The goal is a lattice parameter a of 4.723 Å for LiCl (rock salt), within 0.050 Å. The setting varied is the share of Cl replaced by H. Calculations use PBEsol in VASP. Runs are possible only at the following settings: 0, 25, 50, 75 and 100 %.

At 0 %, the first run gives 5.061 Å. The first run used the setting at one end of the range, and its value is too high. Only settings on one side of it remain. The next run uses 50 %. It gives 4.742 Å. The result is close enough to the target. The search finishes after two runs.